In2Ag (I4/mcm): setting the lattice parameter c by way of the share of Ag replaced by Ni

We want the share of Ag replaced by Ni at which In2Ag (I4/mcm) has a lattice parameter c of 5.513 Å, give or take 0.020 Å. To find it we run PBE calculations with the unnamed code. What we have to work with is a fixed set of settings, namely 0, 25, 50, 75 and 100 %.

First we try 50 %. That gives 5.584 Å. We're too high, and we need a second point to see the trend, so we run at 100 %. The result is 5.480 Å. From the last two runs, a straight line suggests about 84 %. So 75 % is next, being the nearest we have, and it comes out at 5.563 Å. No available setting reaches the target. Between 75 % and 100 %, which are neighbours, the results straddle 5.513 Å without either landing within the tolerance. The closer result belongs to 100 %, at 5.480 Å, and if we draw a straight line between the two points, the target falls at about 90 %.